This section searches 12 crystals of the Cu3Au type for a Debye temperature of 334 K, with a tolerance of 8 K. Each candidate is calculated in turn with PBE using VASP.

Earlier calculations give the volume per atom of each candidate, listed in the following table.

```
candidate  volume per atom (Å³)
LuIn3                     24.61
TaRu3                     14.79
CoTc3                     13.38
Al3Ag                     16.95
NbCd3                     20.04
NiRh3                     13.44
TiZn3                     15.10
LiPd3                     14.59
Al3Ni                     14.21
Co3Cu                     11.18
Ni3Sb                     13.03
Co3Au                     12.69
```

For crystals of the Cu3Au type, earlier results indicate that the volume per atom and the Debye temperature mostly move in opposite directions: a larger volume per atom tends to accompany a smaller value of Debye temperature. The choice of candidates follows this.

1. The first candidate is LuIn3, with a Debye temperature of 186 K.
2. Because the result is too low, Al3Ag is calculated next. Its volume per atom of 16.95 Å³ is smaller, and it yields 269 K.
3. The result lies below the target. The search therefore moves to Al3Ni, whose volume per atom is smaller at 14.21 Å³, and obtains 410 K.
4. From a linear estimate, the target corresponds to a volume per atom of about 15.69 Å³. The search continues with TiZn3, whose volume per atom of 15.10 Å³ is nearest, and obtains 339 K.

This crystal fulfils the condition, which concludes the search.